Which of 11 crystals of three elements has a maximum zone-centre phonon frequency without LO shift of 351.2 cm⁻¹, within 20.0 cm⁻¹? To find out, we calculate the maximum zone-centre phonon frequency without LO shift for one candidate after another with PBE in VASP 6.6.1. We already have the mean atomic mass for all candidates, and it is listed here.

```
candidate,structure,mean atomic mass (u)
Y2Sc3N5,Immm,38.27
RbAu3S2,C2/m,123.42
TlPbI3,cubic perovskite,158.46
In3AsP2,I-4m2,80.22
AlInTe3,P6_3/mmc,104.92
ScTaO4,I4_1/a,48.32
Sc2AlN3,I4/mmm,26.49
CdPbTe2,R-3m,143.70
TiCoSb,half-Heusler,76.19
Ru2ReSi,Heusler,104.11
MnNiSb,half-Heusler,78.46
```

Since earlier results for crystals of three elements show that those with a higher mean atomic mass mostly have a lower maximum zone-centre phonon frequency without LO shift, we let the mean atomic mass guide which candidate comes next.

The search begins with ScTaO4, at 780.7 cm⁻¹. The target lies below this value. The next crystal should have a higher mean atomic mass, and RbAu3S2, at 123.42 u, is chosen. Its result is 357.5 cm⁻¹. This crystal therefore fulfils the search, which ends after two runs.